### Share of S replaced by Te required for a target lattice parameter b in HfSnSe2S2 (C2)

This search looks for the share of S replaced by Te that gives HfSnSe2S2 (C2) a lattice parameter b of 10.64 Å, with a tolerance of 0.03 Å. All runs use PET-OMat-S in UPET. Runs are available only at 0, 25, 50, 75 and 100 %.

The first run, at 100 %, gives 11.09 Å. With the extreme setting, the first result was too high. The search therefore continued on the one remaining side with 50 %, which gave 10.88 Å.

The change was in the right direction but too small. Going further, to 25 %, gives 10.63 Å. The value is close enough to the target, so no further run is needed. The search took three runs. Interpolating between the runs places exactly 10.64 Å at about 26.0 %.